## Looking for a target defect formation energy among point defects in crystals that contain gallium

Out of 15 point defects in crystals that contain gallium, we want the one with a defect formation energy of 2.0 eV, give or take 0.3 eV. Each candidate gets its own PBEsol run in Quantum ESPRESSO. The table below shows the maximum shift of a host atom for each candidate. We have these from earlier calculations.

```
candidate   crystal structure                                               defect  max. shift of a host atom (Å)
Ga2O3                    R-3c                         Ga vacancy, cell of 39 atoms                          0.258
AlGaPN                   Pmm2                  Ga-on-Al antisite, cell of 32 atoms                          0.041
GaP               zinc blende                     H interstitial, cell of 33 atoms                          0.480
GaInAsN                  P3m1                    Cu interstitial, cell of 37 atoms                          0.157
Ga2In2AsP3                R3m           Ga vacancy (next to 4 P), cell of 31 atoms                          0.521
MgGa2O4                spinel                  Mg-on-Ga antisite, cell of 28 atoms                          0.080
Al4Ga2As5P               P3m1           Al vacancy (site 4 of 4), cell of 35 atoms                          0.273
AlGa4InN6                P3m1            N vacancy (site 4 of 6), cell of 35 atoms                          0.109
GaIn3P4                 P-43m                  In-on-Ga antisite, cell of 32 atoms                          0.145
GaAlN2                  P-4m2                  Ga-on-Al antisite, cell of 32 atoms                          0.048
Al2GaN3                  P3m1           Al vacancy (site 2 of 2), cell of 23 atoms                          0.251
GaInN2                   P3m1           Ga vacancy (site 2 of 2), cell of 31 atoms                          0.260
SrLaGaO4                 I4mm                  Sr-on-La antisite, cell of 35 atoms                          0.153
AlGa2InO6                  Cm  O vacancy (next to 1 Al and 2 Ga), cell of 29 atoms                          0.758
Al3Ga2InN6                 Cm           Al vacancy (site 3 of 3), cell of 35 atoms                          0.275
```

Earlier results for point defects in crystals that contain gallium show a pattern. Those with a larger maximum shift of a host atom mostly have a higher defect formation energy. We use that to pick the next candidate.

Start with the Ga vacancy in Ga2In2AsP3. It comes out at 3.7 eV. Too high. So next we want a smaller maximum shift of a host atom. That's the H interstitial in GaP, at 0.480 Å. It gives 1.9 eV. That is within the tolerance of the target. So we have found it, after two runs.